This search covers 11 films that contain oxygen. The aim is an ionisation energy of 7.64 eV, within 0.09 eV, calculated with r2SCAN in the unnamed plane-wave code, one crystal after another. Below, the table gives each candidate with its mean nearest-neighbour distance from earlier calculations.

| candidate | crystal structure | film | mean nearest-neighbour distance (Å) |
|---|---|---|---|
| MgZnO2(010) | C2/m | 4.5 Å | 2.0282 |
| NbAlO4(010) | Pbcn | 16.9 Å | 1.8481 |
| Al2SiGeO7(010) | Cm | 7.8 Å | 1.7133 |
| CeO2(100) | I4_1/amd | 8.5 Å | 2.1486 |
| Nb2Cu3O8(001) | P-1 | 5.8 Å | 1.8503 |
| LiSbO3(11-20) | R-3 | 10.4 Å | 1.9569 |
| TiO2(101) | I4_1/amd | 7.0 Å | 1.8510 |
| LuGaO3(001) | C2/m | 17.9 Å | 1.8991 |
| Sr2ZrTiO6(100) | I4/m | 8.4 Å | 2.0464 |
| HfVO4(010) | Cmmm | 6.6 Å | 1.9048 |
| Sr2GaSbO6(100) | I4/m | 11.0 Å | 2.0317 |

For films that contain oxygen, earlier results link a larger mean nearest-neighbour distance to a lower ionisation energy in most cases. That guides which candidate comes next.

We start with HfVO4(010) and get 5.38 eV. We need a higher value and turn to Al2SiGeO7(010), with a smaller mean nearest-neighbour distance of 1.7133 Å. It returns 7.67 eV. That matches 7.64 eV, and the search ends with this crystal after two runs.